Runs with PBE+D3 in CP2K search for the pressure that brings the density of HgPbSeS (Pmm2) to 8.978 g/cm³, within 0.050 g/cm³. Runs are possible only at 0, 3, 4.5 and 6 GPa.

The first run, at 0 GPa, gives 8.272 g/cm³.

The value so far is too low. Since pressure raises the density, the next setting is 3 GPa. It gives 8.979 g/cm³. Close enough to 8.978 g/cm³. The search stops after two runs.